The question here is at which pressure the minimum optical phonon frequency of HfN (NiAs type) reaches 132.1 cm⁻¹, within 0.6 cm⁻¹, and calculations with PET-OMAD-S in UPET 0.3.1 are used to answer it. It should be kept in mind that the available settings are restricted to 0, 5, 10 and 15 GPa, and no calculation can be performed between or beyond them.

A first calculation at 5 GPa yields 129.4 cm⁻¹. As the result is too low and one run is not enough to tell the direction, we try 10 GPa next, which gives 132.4 cm⁻¹. The result falls within the tolerance of the target, and the search is complete after two runs. If one interpolates between the runs, the value of exactly 132.1 cm⁻¹ corresponds to about 9.50 GPa.